Finding a crystal with a given minimum direct gap among crystals that contain lanthanum

We are looking for a crystal among 8 crystals that contain lanthanum whose minimum direct gap is 4.6 eV to within 0.2 eV. The minimum direct gap is calculated for one candidate after another, using PBEsol in Elk 10.4.9. Keep in mind that a different method, PBE, was used to relax the crystal structures before these calculations were done. For each candidate we already know the mean atomic mass, as the following table shows.

```
candidate  structure  mean atomic mass (u)
LaYAl2O6         R32                 37.78
LaOF            R-3m                 57.97
La2SeO2        P-3m1                 77.76
La2SbClF2       P4mm                 78.84
LaNbO4         P-4m2                 49.30
LaScO3          P3m1                 46.37
La2O3          P-3m1                 65.16
La2BiClF2       P4mm                 93.37
```

To choose among the candidates, we relied on a trend seen in earlier results for crystals that contain lanthanum: a higher mean atomic mass mostly goes with a smaller minimum direct gap. First we calculate La2BiClF2, which gives 0.2 eV. This is too low, so we next take a crystal with a lower mean atomic mass: LaScO3, whose mean atomic mass is 46.37 u. It gives 3.6 eV. That is too low. The next candidate should have a lower mean atomic mass, so we choose LaYAl2O6, with 37.78 u, and obtain 4.5 eV. That matches the target of 4.6 eV, and so this crystal is the one sought. The search took three runs in total.